Target density of CoNi3Si8 (Pmmm): determination of the biaxial strain in the (001) plane

The biaxial strain in the (001) plane is sought at which CoNi3Si8 (Pmmm) has a density of 5.066 g/cm³ within 0.010 g/cm³. Each run is a PET-MAD-S 1.6 calculation in UPET 0.3.1. The choice of setting is restricted to -2, -1, 0, +1 and +2 %.

A first run at 0 % yields 4.997 g/cm³.
With the value too low and given that stretching a crystal usually lowers its density, the next run uses -1 %. It gives 5.063 g/cm³.
The result is within the tolerance, so the search stops here, after two runs.